A crystal with an ionisation energy of 7.163 eV, to within 0.070 eV, is to be found among 10 single layers. Each candidate is calculated in turn with PBE+D3 in SIESTA 5.4.2. Listed below, for each candidate, is the band gap as obtained in earlier calculations.

```
candidate	band gap (eV)
Sb2Se3	0.846
Bi2Sb2Te3Se3	0.788
AlN	3.147
BN	4.546
In2S3	1.059
Sb2Te3	0.795
SiS2	3.134
InBr3	2.814
Sb2S3	0.767
CaCdCl4	4.260
```

In the earlier results for single layers, the ionisation energy was mostly higher for crystals whose band gap is larger. This trend guided the order in which candidates were examined.

First, CaCdCl4 is calculated, giving an ionisation energy of 8.006 eV. Since the value is too high, a candidate with a smaller band gap is chosen. InBr3 (2.814 eV) gives 7.175 eV. InBr3 gives 7.175 eV and thus meets the target of 7.163 eV, after two runs in total.